In this example we have 12 crystals that contain tungsten and want to find one whose density of states near the Fermi level is 0.29 states/eV per atom, within 0.04 states/eV per atom. The density of states near the Fermi level is calculated for one candidate at a time, using PBE in Quantum ESPRESSO 7.5.

Before we start, it helps to look at what earlier calculations tell us. The following table gives the mean nearest-neighbour distance for each candidate.

```
candidate,structure,mean nearest-neighbour distance (Å)
Ti3WSi4,Pm,2.475
WSnC2,P3m1,2.062
TiW,R-3m,2.854
Nb2WMo,Cmm2,2.748
TiWO4,I-4m2,1.966
WMo,CsCl type,2.745
W2MoSi6,C2/m,2.605
VW,Cmmm,2.647
Ti2V2WC5,R3m,2.125
NbW3,Ama2,2.629
W3Mo,Cu3Au type,2.847
Sr2CuWO6,Fm-3m,2.123
```

To choose among the candidates, we rely on earlier results for crystals that contain tungsten. In those, a larger mean nearest-neighbour distance has mostly been accompanied by a higher density of states near the Fermi level.

The first candidate is NbW3, and the calculation gives a density of states near the Fermi level of 0.66 states/eV per atom.

To bring the value down toward the target, we pick a crystal with a smaller mean nearest-neighbour distance, namely Ti3WSi4 with 2.475 Å. It yields 0.58 states/eV per atom.

The result is too high. Following our rule, we turn to Ti2V2WC5, which has a smaller mean nearest-neighbour distance of 2.125 Å, and obtain 0.34 states/eV per atom.

Estimate by straight line: mean nearest-neighbour distance ≈ 2.052 Å. Next WSnC2 (2.062 Å): 0.26 states/eV per atom.

So this is the crystal we were looking for, with a result close enough to 0.29 states/eV per atom. The search took four runs.